Screening of crystals that contain indium for minimum optical phonon frequency

Calculations with HSE06 in the unnamed code, made for one candidate at a time, are used to identify which of 9 crystals that contain indium has a minimum optical phonon frequency of 62.40 cm⁻¹, within 4.00 cm⁻¹. Earlier calculations give the mean nearest-neighbour distance of each candidate, as listed below.

```
candidate  structure  mean nearest-neighbour distance (Å)
AlGa4InN6       Cmmm                               2.0716
Sc3InN         Pm-3m                               2.4087
Er3InN         Pm-3m                               2.5737
InPd5          P-62m                               2.7979
Y3InN          Pm-3m                               2.5998
InNi3N         Pm-3m                               2.0733
InSn       NiAs type                               3.0931
InAg5          P-62m                               2.9482
AlGaInSb3         Cm                               2.6876
```

For crystals that contain indium, earlier results indicate that the minimum optical phonon frequency is mostly lower where the mean nearest-neighbour distance is larger. This trend guides the choice.

First in line is Y3InN. Its calculated minimum optical phonon frequency is 114.92 cm⁻¹.

The value is above the target. Moving to a larger mean nearest-neighbour distance, the search turns to InAg5 (2.9482 Å), which gives 65.06 cm⁻¹.

Since its value falls within the tolerance, this crystal is the one sought.